Calculations with PBEsol in VASP 6.6.1 were run one candidate at a time to find which of 9 elemental crystals gives a linear thermal expansion coefficient at 300 K of 10 ×10⁻⁶/K within 1 ×10⁻⁶/K. The table below records the bulk modulus of each candidate, as obtained in earlier calculations.

\begin{tabular}{lrr}
\hline
candidate & structure & bulk modulus (GPa) \\
\hline
In & Cmce & 38.7 \\
Ti & P6/mmm & 119.6 \\
Ca & fcc & 17.9 \\
Sn & Cmcm & 36.2 \\
Tc & hcp & 330.2 \\
Au & P6\_3/mmc & 174.6 \\
Ir & fcc & 391.3 \\
Au & hcp & 174.0 \\
C & diamond & 450.6 \\
\hline
\end{tabular}

Previous results for elemental crystals had shown that a higher bulk modulus was mostly accompanied by a smaller linear thermal expansion coefficient at 300 K, and the next pick was based on this.

1. C was calculated first. Its linear thermal expansion coefficient at 300 K came out at 1 ×10⁻⁶/K.
2. Too low. The next candidate, Au (P6_3/mmc), had a lower bulk modulus (174.6 GPa) and gave 15 ×10⁻⁶/K.
3. To bring the value down, a higher bulk modulus was needed. Tc, at 330.2 GPa, was calculated and returned 7 ×10⁻⁶/K.

The search was closed after three runs with no crystal found. The guiding rule and the results placed the required bulk modulus between 174.6 GPa and 330.2 GPa. No remaining candidate had a bulk modulus in that interval. The nearest value recorded was 7 ×10⁻⁶/K, for Tc.